We used Quantum ESPRESSO 7.5 with PBEsol to work out which strain along [0001] under uniaxial stress gave La2O3 (P-3m1) a band gap of 3.70 eV, allowing 0.01 eV either way. Only the settings -3.6, -2.4, -1.2 and 0 % are admissible for the calculations.

Our first try was at 0 %, which came out at 3.79 eV.

That first run, at the outermost setting, gave a value that was too high. Nothing lay past it, so we went the other way to -2.4 %, and the result was 3.70 eV. This was close enough to 3.70 eV, so no further runs were needed.